Screening crystals of space group P3m1 that contain carbon by lattice parameter a

Task: which of 13 crystals of space group P3m1 that contain carbon has a lattice parameter a of 3.704 Å, within 0.030 Å? We calculate the lattice parameter a with r2SCAN+rVV10 in VASP, one candidate at a time.

The table below lists the known mean atomic mass of each candidate.

| candidate | mean atomic mass (u) |
|---|---|
| TiPbC2 | 70 |
| GeC | 42 |
| Ge3C | 57 |
| Si4GePb2C5 | 55 |
| SiGe5C2 | 52 |
| GeSn6C5 | 70 |
| Si3GeC2 | 30 |
| Si2SnC3 | 35 |
| Si4Ge3Pb2C3 | 65 |
| Si3C | 24 |
| TaPbC2 | 103 |
| ZrHf2C2N | 81 |
| Si5Ge2C5 | 29 |

Earlier results for crystals of space group P3m1 that contain carbon show a pattern. Those with a higher mean atomic mass mostly have a larger lattice parameter a. This guides our choice.

First we calculate Si3C. Its lattice parameter a is 3.395 Å.

This is too low. So we pick a crystal with a higher mean atomic mass: SiGe5C2, with 52 u. It gives 3.721 Å.

This value is close enough to 3.704 Å. We have found our crystal.